The aim was to identify, among 9 crystals that contain selenium, a crystal whose effective electron mass equals 0.22 mₑ to within 0.01 mₑ. Calculations at the LDA level were run with VASP for one candidate at a time. The crystal structures had been relaxed beforehand with PBE+D3(BJ).

For each candidate, the minimum direct gap was determined in earlier calculations. These values are listed in the following table.

```
candidate  structure  minimum direct gap (eV)
Sb4Se3SI4         Pm                     1.29
In2Se2S           Cm                     0.55
GaSe           P-6m2                     0.54
GaSe          P6_3mc                     0.58
As4Se3SI4         Pm                     1.09
WMoSe2S2       P-6m2                     1.20
InSe            C2/m                     0.89
PtSn2SeS5       P3m1                     1.15
Bi4Se3SI4         Pm                     1.41
```

The selection is guided by earlier results for crystals that contain selenium, in which a larger minimum direct gap mostly went with a larger effective electron mass.

The first candidate was PtSn2SeS5, for which an effective electron mass of 0.35 mₑ was obtained. A result above the target was obtained, so GaSe (P6_3mc) was selected, having a smaller minimum direct gap of 0.58 eV. The calculation gave 0.09 mₑ. A linear estimate from the last two results indicated a minimum direct gap of about 0.86 eV. The nearest remaining candidate, InSe (0.89 eV), yielded 0.21 mₑ. The target of 0.22 mₑ is thus met within the tolerance, and the search is concluded after three runs.